# Crystals that contain indium screened by band gap

Which of 11 crystals that contain indium has a band gap of 0.847 eV, within 0.040 eV? Candidates are calculated one by one with r2SCAN in VASP 6.6.1. Below, the mean nearest-neighbour distance of each candidate, taken from earlier calculations.

```
candidate,mean nearest-neighbour distance (Å)
Al3InP4 (Pm),2.384
InCuAu2Bi (P3m1),2.756
AlGaIn2Sb4 (Amm2),2.719
AlIn4As5 (I-4m2),2.592
AlIn3Ag4Se8 (C2),2.550
AlGaInSb3 (I4mm),2.748
InAu4Sn (R3),2.824
AlIn2SbAs2 (Imm2),2.606
In4CdP4S (R3m),2.533
InGeSnSb3Te8 (Pm),2.937
AlIn5Sb6 (P3m1),2.793
```

Earlier results for crystals that contain indium show that a larger mean nearest-neighbour distance mostly goes with a smaller band gap. This guides the choice.

The first candidate is AlIn4As5. Its band gap comes out as 0.481 eV. Below target, so In4CdP4S is chosen for its smaller mean nearest-neighbour distance of 2.533 Å. It yields 0.918 eV. Linear estimate from the last two results: a mean nearest-neighbour distance near 2.543 Å. Of the remaining candidates, AlIn3Ag4Se8, at 2.550 Å, comes nearest. Result: 0.669 eV. No match was found. Given the rule that guided the search and the values found so far, the mean nearest-neighbour distance of the wanted crystal should fall between 2.533 Å and 2.550 Å. Every untried candidate lies outside that range. The nearest value came from In4CdP4S, at 0.918 eV.